This section describes a search among 12 crystals with the wurtzite structure for one whose band gap equals 1.295 eV, within 0.200 eV. Each candidate is calculated individually with G0W0@LDA in ABINIT. The geometries were taken from an earlier relaxation carried out with PBEsol.

The mean atomic mass is already known for each candidate and is listed in the following table.

| candidate | mean atomic mass (u) |
|---|---|
| MgSe | 51.6 |
| AgCl | 71.7 |
| BN | 12.4 |
| AgH | 54.4 |
| MgTe | 76.0 |
| CuCl | 49.5 |
| AlN | 20.5 |
| BP | 20.9 |
| AlSb | 74.4 |
| SnC | 65.4 |
| BAs | 42.9 |
| GaAs | 72.3 |

The selection of candidates is guided by earlier results for crystals with the wurtzite structure, in which a higher mean atomic mass mostly goes with a smaller band gap.

The first candidate is BN, whose band gap comes out as 7.061 eV.

Being above the target, this result points to a crystal with a higher mean atomic mass. AlSb, whose mean atomic mass is 74.4 u, gives 1.393 eV.

The value agrees with the target of 1.295 eV within the tolerance, so this crystal is the one being looked for.